Setting the band gap of CaAl2O4 (P2_1/m) by adjusting the thickness of a film with (010) faces

At what thickness of a film with (010) faces does CaAl2O4 (P2_1/m) reach a band gap of 3.999 eV, to within 0.002 eV? Calculations with LDA in SIESTA 5.4.2 answer this. Before these calculations, all structures had been relaxed using HSE06. The set of possible runs is fixed: 3.8, 5.7, 7.5 and 9.4 Å.

We start at 3.8 Å, which gives 3.995 eV.
The first run used the setting at one end of the range, and its value came out too low. That leaves only the settings on one side, so 7.5 Å is tried next. It gives 4.265 eV.
Between 3.8 Å and 7.5 Å the result crosses the target, so we run at 5.7 Å, which sits between the two. This yields 3.999 eV.
The run at 5.7 Å gives 3.999 eV, which meets the target, so the search ends here after three runs.

For reference, all runs are set out here in chronological order.

```
thickness (Å)  band gap (eV)
3.8                    3.995
7.5                    4.265
5.7                    3.999
```